Target: a Drude plasma energy of 6.372 eV (tolerance 0.010 eV) for YIn3 (Cu3Au type), adjusted through the biaxial strain in the (001) plane. Method: PBEsol, the unnamed code. Calculations are available only at 0, +0.5, +1 and +1.5 %.

The initial calculation at +1 % yields 6.343 eV. Too low. With only one run, the direction is unknown, so +1.5 % was tried next. The result is 6.263 eV.

The value departed further from the target. The next run was therefore made at +0.5 %, on the other side, and yields 6.403 eV. The search ends without a setting within the tolerance. The target of 6.372 eV falls between the results at +0.5 % and +1 %, which are neighbours. Of these, +1 % comes closest with 6.343 eV. A linear estimate puts the target at about +0.76 %.